Choice of share of Cl replaced by Br for a set band gap of TiCdCl6 (single layer)

The question is at which share of Cl replaced by Br the band gap of TiCdCl6 (single layer) reaches 2.009 eV, within 0.030 eV. Calculations with PBE in GPAW 26.7.0 answer it. The permitted settings are 0, 16.7, 50, 83.3 and 100 %. Runs at other settings are not possible.

Starting at 50 % gives a value of 1.705 eV.

The result is too low. A second point is needed to find the direction. At 83.3 % the value is 1.491 eV.

A straight line through the last two runs reaches the target at about 3 %. The nearest available setting is 0 %. It gives 2.029 eV.

The tolerance is met. The search is complete after three runs.